Calculations with MACE-MPA-0 in MACE are used to determine the pressure at which Ta5NbC6 (P-6) reaches a density of 12.29 g/cm³, allowing a deviation of 0.01 g/cm³. Calculations are available only at 0, 1.5, 3 and 6 GPa, so the answer can be given only in terms of these settings.

The first run, at 0 GPa, gives 12.03 g/cm³. The value obtained so far is too low, and since pressure raises the density, the next run was placed at 1.5 GPa, which gave 12.10 g/cm³. A linear estimate based on the last two runs puts the target near 5.6 GPa. Since the closest setting available is 6 GPa, the run is made there, with a result of 12.29 g/cm³. This lies within the tolerance of the target, and the search therefore ends here.